## Si4Ge5Sn (Imm2): share of Ge replaced by C required for a given volume per atom

For Si4Ge5Sn (Imm2), the volume per atom is to be brought to 13.61 Å³, within 0.60 Å³, by choice of share of Ge replaced by C. Each run is a calculation with PBE in GPAW. Only the following settings are available for calculation: 0, 40, 60, 80 and 100 %.

The search begins at 40 %, where the value is 17.78 Å³. This is too high. One run does not show which way to go, so a second run is made at 80 %. It gives 13.34 Å³.

This meets the target 13.61 Å³ within the tolerance. The search ends, having taken two runs. Interpolation between the runs gives about 77.6 % for exactly 13.61 Å³.